Finding the pressure for a target lattice parameter a in SrZrO3 (cubic perovskite)

The question is at which pressure the lattice parameter a of SrZrO3 (cubic perovskite) reaches 4.1175 Å, within 0.0020 Å. Calculations with PBEsol in Quantum ESPRESSO answer it. Calculations are available only at 0, 1.5, 3 and 6 GPa.

The first setting tried is 0 GPa. The calculation gives 4.1304 Å. The current value is too high. From physics, pressure usually shortens the lattice parameters. The search therefore moves to 3 GPa. This run gives 4.1063 Å. A straight line through the last two runs reaches the target at about 1.6 GPa. The nearest available setting is 1.5 GPa. It gives 4.1181 Å. This is within the tolerance of the target. The search stops here.